Suppose we need the bulk modulus of CaS (rock salt) to be 61.64 GPa, within 2.00 GPa. Calculations with PBE in VASP tell us which share of S replaced by O achieves this. Calculations are available only at the following settings: 0, 25, 75 and 100 %.

Starting at 75 %, the result is 82.61 GPa. The value is above the target, but a single run does not show the direction, so we try 100 % next and obtain 105.64 GPa. Since that step took us further from the target, we turn round and try 25 %. It yields 62.51 GPa. Since this agrees with 61.64 GPa within the tolerance, the search is complete after three runs.